Finding the biaxial strain in the (001) plane that gives In5AsP4 (I-4m2) a set strain normal to the plane

The aim is to find the biaxial strain in the (001) plane that gives In5AsP4 (I-4m2) a strain normal to the plane of 1.710 %, to within 0.200 %. We run calculations with r2SCAN in VASP 6.6.1 to find it. Only the following settings are possible for the runs: -1.5, -0.75, +0.75 and +1.5 %.

We begin with a run at +0.75 %. It gives -0.821 %. The value so far is too low. We know that a crystal that is stretched in a plane usually gets thinner across it. So the next run used -1.5 %. It gave 1.618 %. This is within the tolerance, and the search is finished.